Using AM05 in VASP 6.6.1, we go through 10 crystals of space group P4/mmm one by one, looking for a mean nearest-neighbour distance of 3.005 Å within 0.030 Å. Below is the mean atomic mass for all candidates, known before the search starts.

```json
[
  {"candidate": "NaLiSc2S4", "mean atomic mass (u)": 31.0},
  {"candidate": "HfNbCN", "mean atomic mass (u)": 74.4},
  {"candidate": "TiTaSn2O6", "mean atomic mass (u)": 56.2},
  {"candidate": "Ga2PdPt", "mean atomic mass (u)": 110.2},
  {"candidate": "SnPbSe2", "mean atomic mass (u)": 121.0},
  {"candidate": "Sr2TiPbO6", "mean atomic mass (u)": 52.6},
  {"candidate": "Ba2HfNbO6", "mean atomic mass (u)": 64.2},
  {"candidate": "ZnNiRu2", "mean atomic mass (u)": 81.6},
  {"candidate": "BaSrHf2O6", "mean atomic mass (u)": 67.8},
  {"candidate": "NaBiTe2", "mean atomic mass (u)": 121.8}
]
```

For crystals of space group P4/mmm, earlier calculations suggest that the mean atomic mass and the mean nearest-neighbour distance tend to rise together: a higher mean atomic mass mostly means a larger mean nearest-neighbour distance. That guides which candidate to try.

1. We start with HfNbCN, which gives a mean nearest-neighbour distance of 2.227 Å.
2. Below the target. NaBiTe2 has a higher mean atomic mass, 121.8 u, and gives 3.087 Å.
3. The linear estimate from the last two results is a mean atomic mass of about 117.3 u. We take SnPbSe2, at 121.0 u the nearest one left, and get 3.022 Å.

That fits the target of 3.005 Å, so this crystal is the answer.